The task in this exercise is to find the biaxial strain in the (001) plane that brings the volume per atom of ZrHfO4 (P-4m2) to 11.75 Å³, to within 0.03 Å³, using PBE as implemented in VASP. Calculations are available only at the following settings: 0, +1, +2 and +3 %.

At +1 %, the first result is 11.57 Å³. Recall that stretching a crystal usually gives it more volume. The value so far being too low, the next run takes +3 %, and the result is 11.95 Å³. Fitting a straight line to the last two results puts the target at roughly +1.9 %. Running at +2 %, the nearest setting, gives 11.76 Å³. This is within the tolerance, so the search ends.